TiOs (CsCl type): volume per atom as controlled by share of Ti replaced by Zr

Using PET-OMAD-S in UPET, the share of Ti replaced by Zr was adjusted from run to run to bring the volume per atom of TiOs (CsCl type) to 14.3 Å³, within 0.1 Å³. The available settings are limited to 0, 33.3, 66.7 and 100 %.

Starting at 66.7 %, the value obtained is 16.3 Å³.

The value is above the target. With only one point the direction is unclear, so 0 % is tried next, giving 14.3 Å³. This is within the tolerance of the target, so the search ends here.